Screening point defects in crystals that contain silicon by substitution energy

The aim is to find, among 14 point defects in crystals that contain silicon, one with a substitution energy of 6.34 eV ± 0.10 eV. Candidates are calculated one by one with r2SCAN in VASP. The change in volume per atom of each candidate is known from earlier calculations:

| candidate | crystal structure | defect | change in volume (%) |
|---|---|---|---|
| SiGe5N8 | Pm | C-doped, cell of 28 atoms | 1.329 |
| SiGeSnN4 | Imma | Al-doped, cell of 28 atoms | -0.291 |
| SiC | P6_3mc | Au-doped, cell of 32 atoms | 2.619 |
| NiSi2 | fluorite | Cu-doped, cell of 48 atoms | -0.331 |
| SiGe5 | P3m1 | P-doped, cell of 36 atoms | 0.253 |
| Si3SnC4 | P-43m | N-doped, cell of 32 atoms | -0.484 |
| BaLaAuSi3 | Amm2 | As-doped, cell of 24 atoms | 0.431 |
| Zn3Si2GeN6 | P31m | Al-doped, cell of 36 atoms | 0.309 |
| SrAlSi | P-6m2 | Bi-doped, cell of 24 atoms | 2.535 |
| LaIrSi3 | I4mm | Pt-doped, cell of 25 atoms | 0.223 |
| TaW3Si8 | P4/mmm | Mo-doped, cell of 24 atoms | -0.013 |
| HfSi4C5 | I-4 | N-doped, cell of 40 atoms | -0.578 |
| Ge2SiN4 | spinel | Ga-doped, cell of 28 atoms | 0.513 |
| ZrSiS | P4/nmm | Sb-doped, cell of 24 atoms | 2.429 |

Earlier data on point defects in crystals that contain silicon show a trend. A larger change in volume per atom mostly comes with a higher substitution energy.

The first candidate is Al-doped SiGeSnN4. Its substitution energy comes out at -1.40 eV. This is too low. A crystal with a larger change in volume per atom is next: Bi-doped SrAlSi, with 2.535 %. It gives 0.60 eV. The value is below the target, so we pick a larger change in volume per atom. Au-doped SiC has 2.619 % and gives 6.30 eV. This meets the target of 6.34 eV. The search ends here.